## Reaching a set mean nearest-neighbour distance in TiNbC2 (R-3m) by varying the shear strain between [1-100] and [11-20]

Goal: find the shear strain between [1-100] and [11-20] at which TiNbC2 (R-3m) has a mean nearest-neighbour distance of 2.1816 Å (±0.0020 Å). All runs used PBEsol in SIESTA. Runs are only available at 0, +1.8, +3.6 and +5.4 %.

I started at +5.4 % and got 2.1452 Å. +1.8 % comes next, because the first run sat at the limit of the settings and fell short, leaving only one side. It gives 2.1694 Å. The last two runs, joined by a straight line, put the target near 0.0 %. The closest available, 0 %, gives 2.1817 Å. Close enough to 2.1816 Å, so that ends the search after three runs.